Step by step: reaching a chosen volume per atom in TaVIn2O8 (Amm2) by changing the strain along [010] under uniaxial stress

At which strain along [010] under uniaxial stress does the volume per atom of TaVIn2O8 (Amm2) reach 14.94 Å³, within 0.01 Å³? We answer this with calculations using MACE-MPA-0 in MACE. Runs are available at -2.4, -1.2, 0, +1.2 and +2.4 % and at no other settings.

Our starting point is 0 %, which gives 14.89 Å³. The value so far is too low. We know that stretching a crystal usually gives it more volume, so the next setting to try is +1.2 %. It gives 14.91 Å³.

The straight line through our last two points crosses the target near +3.0 %. Running at +2.4 %, the closest setting, gives 14.94 Å³. This is close enough: +2.4 % gives 14.94 Å³, so the target of 14.94 Å³ is met after three runs.